BiTe (rock salt): the biaxial strain in the (110) plane is sought at which the Fermi velocity equals 12.257 ×10⁵ m/s within 0.030 ×10⁵ m/s. Runs use LDA in SIESTA. The available settings are limited to 0, +0.5, +1 and +1.5 %.

At 0 % the result is 12.653 ×10⁵ m/s.

Run one sat at the edge of the available settings and came out too high. With one side left to search, +1 % is next. Result: 12.267 ×10⁵ m/s. This is within tolerance. The search ends.